The task is to find which of 11 crystals that contain aluminium has a Debye temperature of 541 K, within 20 K. The Debye temperature is calculated with SevenNet-l3i5 in SevenNet, one candidate at a time.

Earlier calculations give the mean nearest-neighbour distance of every candidate. These values are collected in the following table.

\begin{tabular}{lrr}
\hline
candidate & structure & mean nearest-neighbour distance (Å) \\
\hline
LaYAl2O6 & Fm-3m & 2.04 \\
Al2Au & antifluorite & 2.63 \\
Sr2TaAlO6 & P4/mcc & 2.11 \\
ScAlN2 & P3m1 & 1.95 \\
AlGa3PN3 & Pm & 1.99 \\
ScAlSiO & R-3m & 2.12 \\
AlGaFePd & P4mm & 2.52 \\
LaAl2Pb2 & P-3m1 & 2.95 \\
Sc2AlIn3N6 & P2/m & 2.22 \\
AlIrO4 & I4\_1md & 1.91 \\
AlGa3O6 & R3 & 1.92 \\
\hline
\end{tabular}

Among crystals that contain aluminium, a larger mean nearest-neighbour distance has mostly gone together with a lower Debye temperature in earlier results, and the search makes use of this.

For LaYAl2O6, the first candidate, the calculation gives a Debye temperature of 677 K. The result lies above the target. We therefore turn to a crystal with a larger mean nearest-neighbour distance, namely Sc2AlIn3N6 (2.22 Å), and obtain 548 K. With this, the crystal that matches the target of 541 K has been found.